### Target band gap of Si3Ge2 (R-3m): scan over biaxial strain in the (11-20) plane

The question was at which biaxial strain in the (11-20) plane the band gap of Si3Ge2 (R-3m) would come to 0.180 eV, with a tolerance of 0.010 eV. Calculations with GFN1-xTB in tblite were used to answer it. The available settings were 0, +1.5, +3 and +4.5 %, and no runs were made at other values.

The first run, at 0 %, gave 0.369 eV. The first result, obtained at the end of the available range, was too high. Only one direction was left to search, and +1.5 % was tried next. It gave 0.288 eV. A linear estimate from the last two runs put the target at about +3.5 %, so we ran at +3 %, the closest setting available. It gave 0.201 eV. Going further in the same direction, we ran the calculation at +4.5 % and obtained 0.148 eV. The results for +3 % and +4.5 % lay on opposite sides of 0.180 eV, and these two settings are next to each other in the list, so no further setting was left to try. Neither result was within the tolerance. The closest was +3 %, giving 0.201 eV, and a straight-line estimate between them came to about +3.6 %.

Below, the runs are listed in the order they were made.

```
strain (%)  band gap (eV)
0                   0.369
1.5                 0.288
3                   0.201
4.5                 0.148
```